## Sc2AlInN4 (P-4m2): strain along [100] under uniaxial stress required for a specified band gap

This search looks for the strain along [100] under uniaxial stress that brings the band gap of Sc2AlInN4 (P-4m2) to 1.696 eV, to within 0.005 eV, using PBE calculations in VASP 6.6.1. Only the settings -2.25, -1.5, -0.75 and 0 % are supported for runs.

The initial run is made at -1.5 % and gives 1.635 eV. With one result too low and no direction known, the next run goes to 0 %. It gives 1.696 eV. The search ends at 0 %, where the result of 1.696 eV is within the tolerance.